### Memo: pressure needed to reach a target minimum direct gap for Al3B5N8 (Pmm2)

To find the pressure that brings the minimum direct gap of Al3B5N8 (Pmm2) to 2.796 eV (within 0.020 eV), a series of PBE calculations was run in GPAW. All geometries come from an earlier relaxation with rev-vdW-DF2. Only the following settings can be checked: 0, 2, 4 and 8 GPa.

The first run, at 4 GPa, gives 2.764 eV. That is too low, and one run does not show which way to go. A second run at 0 GPa gives 3.038 eV.

Between 0 GPa and 4 GPa the target is crossed. A run at 2 GPa gives 2.854 eV. Since the results for 2 GPa and 4 GPa enclose the target of 2.796 eV and both lie outside the tolerance, no available setting works. Of the two, 4 GPa is closer, giving 2.764 eV. A straight line between them meets the target near 3.3 GPa.